Screening of films that contain zinc for a given electron affinity

Among 14 films that contain zinc, one with an electron affinity of 4.4 eV (tolerance 0.1 eV) is sought. Candidates are calculated one by one using WC in SIESTA. Table of mean nearest-neighbour distances for all candidates, taken from earlier calculations:

| candidate | crystal structure | film | mean nearest-neighbour distance (Å) |
|---|---|---|---|
| MgZn3O4(10-10) | – | 11 Å, Mg at the surface | 1.94 |
| Mg2Zn2SeS3(11-20) | P3m1 | 9.8 Å | 2.37 |
| ZnO(10-10) | – | 11 Å, Zn at the surface | 1.93 |
| LiZnP(110) | half-Heusler | 18.3 Å | 2.45 |
| MgZn2N2(11-20) | P-3m1 | 8.3 Å | 2.06 |
| ZnSnF6(10-10) | R-3 | 7.6 Å | 1.96 |
| NaZnSb(100) | P4/nmm | 11.0 Å | 2.83 |
| ZnSnTeC(11-20) | R3m | 3.8 Å | 2.16 |
| ZnCu2GeSe2S2(110) | Pmn2_1 | 10.0 Å | 2.29 |
| Mg5ZnO6(100) | – | 13 Å, Mg at the surface | 2.11 |
| CdZnS2(11-20) | P3m1 | 5.9 Å | 2.35 |
| Mg3ZnSn2O6(100) | – | 13 Å, Sn at the surface | 2.10 |
| ZnHgF4(100) | – | 10 Å, F at the surface | 2.06 |
| Zn2TeS(11-20) | R3m | 8.1 Å | 2.39 |

For films that contain zinc, earlier results link a larger mean nearest-neighbour distance to a mostly smaller electron affinity. The next candidate is chosen on that basis. Starting with ZnSnTeC(11-20), the calculated electron affinity is 3.8 eV. Below target. The next candidate, MgZn2N2(11-20), has a smaller mean nearest-neighbour distance of 2.06 Å and returns 4.4 eV. The search ends here with this crystal. Total: two runs.